A target mean nearest-neighbour distance sought across crystals that contain tin

The aim is to identify, among 11 crystals that contain tin, a crystal whose mean nearest-neighbour distance is 2.6107 Å to within 0.0300 Å. Candidates are calculated one after another with PET-OMAD-S using UPET. The following table gives the known mean atomic mass for all candidates.

| candidate | structure | mean atomic mass (u) |
|---|---|---|
| Cs2SnI6 | Fm-3m | 127.3 |
| ZnAu2SnSe4 | I-42m | 111.7 |
| GeSn2Te4 | C2/m | 117.2 |
| Ba2ZrSnO6 | P4/mmm | 58.1 |
| Cu3Sn | Fm-3m | 77.3 |
| ZrSi2Ge2SnN8 | Pm | 37.4 |
| MgSn5As4 | P-42m | 91.8 |
| SiSn | CsCl type | 73.4 |
| HfNi2Sn | Heusler | 103.6 |
| Ge5Sn7 | Pmm2 | 99.5 |
| LuScAu2Sn2 | P-4m2 | 141.9 |

Among crystals that contain tin, a higher mean atomic mass has mostly gone with a larger mean nearest-neighbour distance in earlier results, and the search uses this as a guide.

For ZrSi2Ge2SnN8, the first crystal calculated, the mean nearest-neighbour distance is 1.8177 Å. Since the result is below target, HfNi2Sn is chosen for its higher mean atomic mass of 103.6 u. It gives 2.6855 Å. The straight line through the two most recent results reaches the target at a mean atomic mass of about 97.9 u. Ge5Sn7, whose mean atomic mass of 99.5 u is nearest, yields 2.6478 Å. As the result exceeds the target, the next candidate should have a lower mean atomic mass. Cu3Sn, with 77.3 u, yields 2.6211 Å. As the result falls within the tolerance, this crystal is the one the search was for.